Our aim was to tune the biaxial strain in the (001) plane until the density of SiGeN2O (Cm) came within 0.01 g/cm³ of 3.85 g/cm³. All runs were done in Quantum ESPRESSO with PBEsol. Only the settings -1.5, -1, -0.5 and 0 % were possible for the runs.

The run at 0 % comes out at 3.75 g/cm³. So far the value is too low. We know that stretching a crystal usually lowers its density, so the next step was −1 %, which gave 3.82 g/cm³. A linear estimate based on the last two runs gives about −1.43 %. We ran −1.5 %, as close to that as possible, and obtained 3.85 g/cm³. This is close enough to 3.85 g/cm³, and we are done after three runs.